Our question: among 11 crystals of three elements, which one has a volume per atom of 26.107 Å³, to within 0.700 Å³? Each candidate is calculated separately with revPBE+D3(BJ) in SIESTA. For every candidate, the mean atomic mass is already known. The table lists it.

| candidate | structure | mean atomic mass (u) |
|---|---|---|
| GaInP2 | R3m | 61.6 |
| Ga3InSe4 | P3m1 | 80.0 |
| KCdCl3 | cubic perovskite | 51.6 |
| Al3InO6 | R3 | 29.2 |
| In4As3P | P-43m | 89.4 |
| GaInSb2 | R3m | 107.0 |
| In2SbP | P-4m2 | 95.6 |
| MgGeN2 | R3m | 31.2 |
| GaInAs2 | R3m | 83.6 |
| Al2CdS4 | spinel | 42.1 |
| GaInN2 | R3m | 53.1 |

A useful pattern from earlier results: among crystals of three elements, a higher mean atomic mass mostly comes with a larger volume per atom. We will use this as a guide. Our first calculation is for In2SbP, with a result of 30.033 Å³. The result is above the target. Following the rule of thumb, we move to a lower mean atomic mass and choose Ga3InSe4 (80.0 u), which gives 25.846 Å³. This crystal matches the target closely enough, and the search is complete.